Finding the biaxial strain in the (0001) plane at which HfSeS (P3m1) reaches a target band gap

The band gap of HfSeS (P3m1) depends on the biaxial strain in the (0001) plane. Runs with B3PW91 in PySCF 2.15.1 are used to find where it comes to 1.804 eV, within 0.020 eV. The crystal structures had been relaxed with PBE+D3(BJ) before these calculations. Runs can only be done at -1, -0.5, 0, +0.5 and +1 %. Nothing in between is available.

Starting at −1 %, the calculation returns 1.621 eV. Run 1 was at an end of the available range. The value was too low. The search continues on the one remaining side. Setting −0.5 % gives 1.728 eV. From a linear estimate through the last two points, the target lies near −0.14 %. The closest available setting, 0 %, yields 1.790 eV. This lies within the tolerance, and the search ends.